### Which of the crystals that contain barium meets a set band gap

Which of 11 crystals that contain barium has a band gap of 1.890 eV, within 0.090 eV? To answer this, LDA calculations in PySCF 2.15.1 were run for one candidate at a time. Structure relaxation had been done earlier with r2SCAN.

For all candidates, the mean atomic mass was known beforehand:

| candidate | mean atomic mass (u) |
|---|---|
| BaTaPO2 (P4/mmm) | 76 |
| BaTiO3 (cubic perovskite) | 47 |
| Ba3Ge7Pb2 (C2/m) | 111 |
| BaO (rock salt) | 77 |
| Ba2TiPbO6 (Amm2) | 63 |
| BaTiSe3 (cubic perovskite) | 84 |
| BaO2 (Pnma) | 56 |
| Ba2HfTiO6 (P4mm) | 60 |
| BaSbPO2 (P4/mmm) | 64 |
| BaSn2AsP (P4mm) | 96 |
| Ba2TiSnO6 (Amm2) | 54 |

The search drew on earlier results for crystals that contain barium, in which a higher mean atomic mass mostly coincided with a smaller band gap.

For BaO2, the first candidate, the result was 3.392 eV. Since the value exceeded the target, BaO was chosen for its higher mean atomic mass of 77 u. Its result was 1.903 eV. The match was found here, after two runs.